# Locating the strain along [111] under uniaxial stress that yields a desired mean nearest-neighbour distance for PbSe (rock salt)

For PbSe (rock salt), we vary the strain along [111] under uniaxial stress until the mean nearest-neighbour distance matches 3.1036 Å to within 0.0004 Å, calculated with PBE in ABINIT 10.8.3. Only the settings -3, -2, -1 and 0 % are admissible for the calculations.

The search begins at -2 %, with a result of 3.1008 Å.

The value obtained so far is too low. It is known that stretching a crystal usually moves its atoms apart, so the search moves to -1 % and obtains 3.1037 Å.

The search is complete after two runs, since this value matches the target within the tolerance.